Lattice parameter a of MgZn2In2O6 (R3m) as a function of share of In replaced by Ga

Aim: find the share of In replaced by Ga at which MgZn2In2O6 (R3m) has a lattice parameter a of 5.71 Å, within 0.02 Å. Method: LDA, run in SIESTA. Runs are possible only at 0, 25, 50, 75 and 100 %.

The search begins at 100 %, which gives 5.53 Å.
The first run used the setting at one end of the range, and its value was too low. Only settings on one side remain, so 75 % is next. It gives 5.65 Å.
The step was in the right direction but fell short. A run at 25 % gives 5.80 Å.
Drawing a straight line through the last two results puts the target near 55 %. At 50 %, the nearest available, the value is 5.72 Å.
This lies close enough to the target of 5.71 Å, and the search stops after four runs.